### Search over share of Ni replaced by Pt for a target lattice parameter c in Ni4W (I4/m)

At which share of Ni replaced by Pt does the lattice parameter c of Ni4W (I4/m) reach 3.80 Å, within 0.02 Å? Calculations with r2SCAN in the unnamed plane-wave code answer this. Sampling is restricted to 0, 25, 50, 75 and 100 %, with nothing in between.

A first calculation at 50 % returns 3.73 Å. One point cannot show which way raises the value, so a second run is made at 25 %: 3.62 Å.

By a linear estimate, the target lies at about 66 %. Running at the nearest setting, 75 %, yields 3.81 Å. This falls within the tolerance, so the search for 3.80 Å ends with three runs.